Screening films that contain lead for a target electron affinity

Among 8 films that contain lead, one with an electron affinity of 3.42 eV, within 0.02 eV, was sought. Candidates were calculated one after another with PBE, using CP2K. The calculations used structures previously relaxed with PBEsol. Earlier calculations had given the band gap for each candidate, listed in the table below.

```
candidate          crystal structure    film  band gap (eV)
Pb3Te2Se(10-10)                P-3m1   7.7 Å            0.6
Pb3TeSeS(11-20)                 P3m1  10.9 Å            0.6
Pb5SeS4(11-20)                  R-3m   4.2 Å            1.7
Pb5Te4Se(110)                 I4/mmm   9.6 Å            0.6
Sn4Pb2Te3Se3(110)               P2/m   7.6 Å            0.5
Pb5TeSe2S2(11-20)               R-3m   8.6 Å            1.1
Cd2PbS3(100)                    Imm2   6.3 Å            1.6
MgPbSeS(11-20)                   R3m   6.0 Å            0.9
```

The choice of candidates followed earlier results for films that contain lead, in which a larger band gap mostly came with a smaller electron affinity. First, Pb5SeS4(11-20) was taken, giving an electron affinity of 3.04 eV. Since the value fell short of the target, the next candidate was Pb5TeSe2S2(11-20), with a smaller band gap of 1.1 eV. Its result was 3.53 eV. To bring the value down, Cd2PbS3(100) was calculated next, its band gap being 1.6 eV and thus larger. The result was 3.48 eV. After three runs, the search ended without a match. The results so far and the rule that guided the search placed the band gap of the wanted crystal between 1.6 eV and 1.7 eV, but none of the untried candidates fell in that range. The closest result was that of Cd2PbS3(100), at 3.48 eV.